The biaxial strain in the (100) plane is varied until the calculated density of GaInSe2 (I4/mcm) comes within 0.01 g/cm³ of 5.62 g/cm³. All runs use PBE in GPAW. Runs are restricted to the settings -4.5, -3, -1.5 and 0 %.

Starting at 0 %, the calculation gives 5.32 g/cm³. At this stage the result was too low. It is known that stretching a crystal usually lowers its density. Accordingly, the search moved to -1.5 %, where the calculated value was 5.42 g/cm³. The straight line through the two most recent points crosses the target at about -4.5 %. A run at -4.5 %, the nearest available setting, gives 5.62 g/cm³. As this is within the tolerance of the target value, no further runs were made. The search required three runs.